Screening crystals that contain tellurium by band gap

The task is to find which of 10 crystals that contain tellurium has a band gap of 1.27 eV, within 0.10 eV. The band gap is calculated for one candidate at a time, with HSE06 in VASP 6.6.1. The crystal structures were relaxed beforehand with PBEsol. The table below gives the known mean atomic mass of each candidate.

```
candidate      structure  mean atomic mass (u)
BiSbTe2Se             C2                   133
TaCu3Te4           P-43m                   110
Ba3Te2Se           P-6m2                   124
Zn3Cd3Te2Se3S         Cm                    88
Li3TaTe2Se2        F-43m                    77
MgGa2TeSe3            P1                    75
HgTe            wurtzite                   164
Ge2Sb2Te5             Cm                   114
CdHg2Te3              Cm                   149
Sr2NiTeO6           C2/m                    46
```

Earlier results for crystals that contain tellurium show a trend. Those with a higher mean atomic mass mostly have a smaller band gap. This guides the choice. The rule applies only to crystals that contain tellurium.

A first calculation for Sr2NiTeO6 gives 3.86 eV.

That is too high. The next candidate has a higher mean atomic mass. It is Ge2Sb2Te5, with a mean atomic mass of 114 u. It gives 0.00 eV.

Drawn straight through the last two results, the line meets the target near 92 u in mean atomic mass. Zn3Cd3Te2Se3S comes nearest of the rest, at 88 u. The value is 1.95 eV.

A straight line through the last two results puts the target at a mean atomic mass of about 97 u. Of the remaining candidates, TaCu3Te4 comes nearest, at 110 u. It gives 1.76 eV.

In total, four runs were made. None produced the wanted crystal. Judging by the results and the guiding rule, the mean atomic mass sought lies between 110 u and 114 u. No remaining candidate has a mean atomic mass in that span. The closest value, 1.76 eV, belongs to TaCu3Te4.